# Finding the share of N replaced by P that gives BN (single layer) a target in-plane Young's modulus

Using PBEsol in VASP 6.6.1, we looked for the share of N replaced by P at which the in-plane Young's modulus of BN (single layer) equals 191.7 N/m to within 9.0 N/m. Runs are only possible at the following settings: 0, 33.3, 66.7 and 100 %.

At 66.7 %, the first calculation yields 163.8 N/m. The value is too low, and one run cannot show which direction helps, so we add a run at 0 %, giving 276.5 N/m. The target now lies between the results at 0 % and 66.7 %, so the next run is at 33.3 %, between the two. It gives 208.6 N/m. The target of 191.7 N/m lies between the results for 33.3 % and 66.7 %, two neighbouring settings, and neither is close enough to count. The search therefore ends with 33.3 % as the closest setting, at 208.6 N/m. Linear interpolation between the two results suggests the target would be reached at about 46 %.